# Tuning SiO2 (Fd-3m) to a target strain normal to the plane by way of the biaxial strain in the (110) plane

Goal: find the biaxial strain in the (110) plane at which the strain normal to the plane of SiO2 (Fd-3m) reaches 0.765 %, within 0.200 %. Calculations with PW91 in SIESTA answer this. We can run at -2, -1, +1 and +2 %, nothing in between.

First run at +2 % gives -1.585 %. A crystal that is stretched in a plane usually gets thinner across it. With the current value too low, that points to -1 %, which gives 0.822 %.

The run at -1 % gives 0.822 %, which meets the target. Total: two runs. An interpolation between runs puts exactly 0.765 % at about -0.93 %.